## A target effective electron mass sought within crystals that contain phosphorus

Which of 10 crystals that contain phosphorus has an effective electron mass of 0.23 mₑ, to within 0.01 mₑ? Candidates are calculated one after another with optB86b-vdW in VASP 6.6.1.

For each candidate, the minimum direct gap is available from earlier work and appears in the table below.

| candidate | minimum direct gap (eV) |
|---|---|
| Be2SiSnP4 (I-4) | 1.291 |
| AlBSbP (P3m1) | 1.132 |
| AlBPN (P-6m2) | 0.834 |
| B2PN (P-6m2) | 0.503 |
| Li6AsP (P-6m2) | 2.104 |
| GeSnP2 (R3m) | 0.881 |
| InP (zinc blende) | 0.461 |
| InBPN (P-6m2) | 0.859 |
| GaBPN (P-6m2) | 0.881 |
| MgSiAsP (I2_12_12_1) | 1.242 |

Among crystals that contain phosphorus, earlier results indicate that a larger minimum direct gap mostly goes with a larger effective electron mass. The choice of candidates follows this trend.

Be2SiSnP4 is taken as the starting candidate, and its effective electron mass is found to be 0.32 mₑ.

With the value too high, InBPN is chosen next for its smaller minimum direct gap of 0.859 eV. The calculation returns 0.25 mₑ.

From the last two results, a linear estimate suggests a minimum direct gap of about 0.736 eV. The nearest candidate still available is AlBPN, with a minimum direct gap of 0.834 eV. It returns 0.22 mₑ.

With this result inside the tolerance, the crystal sought has been found after three runs.